One of 12 films with (001) faces that contain sulfur with a work function of 4.62 eV, within a tolerance of 0.10 eV, is sought. The candidates are calculated in turn with r2SCAN, using the unnamed code.

Values of the mean nearest-neighbour distance are available from earlier calculations for all candidates and are summarised in the following table.

\begin{tabular}{lrrr}
\hline
candidate & crystal structure & film & mean nearest-neighbour distance (Å) \\
\hline
NiSbS(001) & P2\_13 & 5.9 Å & 2.3419 \\
LuScS2(001) & – & 11 Å, Sc at the surface & 2.6055 \\
RuS2(001) & Pnnm & 3.6 Å & 2.2003 \\
Sn4S5(001) & I4/m & 11.1 Å & 2.6242 \\
LuZrS2(001) & – & 11 Å, Zr at the surface & 2.6409 \\
Cu4AgAs3S4(001) & – & 11 Å, Ag at the surface & 2.2373 \\
NbPS(001) & Immm & 12.0 Å & 2.4635 \\
Cu4BiAs3S4(001) & – & 11 Å, Bi at the surface & 2.2455 \\
CuAsS(001) & Pnma & 10.7 Å & 2.2189 \\
LuYS2(001) & – & 11 Å, Y at the surface & 2.6849 \\
LuS(001) & – & 11 Å, Lu at the surface & 2.6585 \\
CoMo2S4(001) & C2/m & 10.8 Å & 2.2654 \\
\hline
\end{tabular}

Earlier results for films with (001) faces that contain sulfur show that those with a larger mean nearest-neighbour distance mostly have a smaller work function. This is used to guide the choice of candidates.

The calculation is first performed for LuYS2(001), yielding a work function of 2.45 eV. This result is too low, so a crystal with a smaller mean nearest-neighbour distance is taken next: CoMo2S4(001), with a mean nearest-neighbour distance of 2.2654 Å. It gives 5.25 eV. If the last two results are joined by a straight line, the target corresponds to a mean nearest-neighbour distance of about 2.3598 Å. Among the remaining crystals, NiSbS(001), at 2.3419 Å, lies nearest. It yields 4.68 eV. This crystal is therefore the one that was sought, and the search ends.